Finding the biaxial strain in its plane that gives GaIn3S4 (single layer) the wanted mean nearest-neighbour distance

We're searching for the biaxial strain in its plane that gives GaIn3S4 (single layer) a mean nearest-neighbour distance of 2.469 Å, plus or minus 0.001 Å, by running SevenNet-0 in SevenNet at several settings. Runs exist for -1, -0.5, 0, +0.5 and +1 %. Those are the only settings we can pick from.

The first run, at 0 %, gives 2.479 Å. The value so far is too high. We know that stretching a crystal usually moves its atoms apart, so the next setting should lie on the side that corrects this. That points to −0.5 %, which gives 2.474 Å. If we draw a straight line through the last two runs, it reaches the target at about −1.00 %. The nearest setting we can use is −1 %, and that gives 2.469 Å. At −1 %, with 2.469 Å, we're within the tolerance, and we can stop after three runs.

Putting it all together, this table shows each run in the sequence we did them.

| strain (%) | mean nearest-neighbour distance (Å) |
|---|---|
| 0 | 2.479 |
| −0.5 | 2.474 |
| −1 | 2.469 |